**Screening crystals of space group R3m that contain sulfur for a given minimum direct gap**

This entry searches 8 crystals of space group R3m that contain sulfur for one with a minimum direct gap of 3.31 eV, within 0.07 eV. Candidates are calculated one by one with mBJ in VASP. The crystal structures come from an earlier relaxation with PBEsol.

The mean atomic mass is known for all candidates and is given here.

| candidate | mean atomic mass (u) |
|---|---|
| CdPb3Se3S | 125.37 |
| GePbSeS | 97.72 |
| Zn3Cd2S5 | 58.13 |
| Mg4Zn4Se3S5 | 47.25 |
| MgGeSeS | 51.99 |
| ZnPbSeS | 95.90 |
| Cd5Se2S3 | 81.62 |
| HgPbSeS | 129.71 |

For crystals of space group R3m that contain sulfur, earlier results indicate that the minimum direct gap is mostly smaller where the mean atomic mass is higher. The search uses this to decide which candidate to try. The search starts with Zn3Cd2S5. The result is 2.98 eV. The result is below the target. Mg4Zn4Se3S5 has a lower mean atomic mass (47.25 u) and is tried next. It gives 3.35 eV. This crystal meets the target. Done.